## The biaxial strain in its plane that gives TlI (single layer) a chosen mean nearest-neighbour distance

The question here is at which biaxial strain in its plane the mean nearest-neighbour distance of TlI (single layer) reaches 3.2523 Å, within 0.0030 Å. It is answered with r2SCAN calculations in GPAW. For this question the available runs cover 0, +1.5, +3 and +4.5 % only.

The first run, at 0 %, gives 3.2837 Å. Too high at the extreme setting, so the next run moves inward. At +1.5 % the result is 3.2663 Å. By a linear estimate from the last two runs, the target should lie near +2.7 %. Using the closest available setting, +3 %, gives 3.2511 Å. This result lies within the tolerance, and the search ends.